Finding the strain along [11-20] under uniaxial stress that gives Se (P3_221) a target volume per atom

The question addressed here is what strain along [11-20] under uniaxial stress gives Se (P3_221) a volume per atom of 24.78 Å³, to within 0.03 Å³. Each step is a calculation with PBE+D3(BJ), carried out in Quantum ESPRESSO 7.5. The available settings are limited to -1.5, 0, +1.5 and +3 %.

A first calculation at 0 % returns 24.39 Å³.

The current value is too low, and stretching a crystal usually gives it more volume. The search therefore continued with +3 %, which produced 24.76 Å³. The result falls within the tolerance, which completes the search.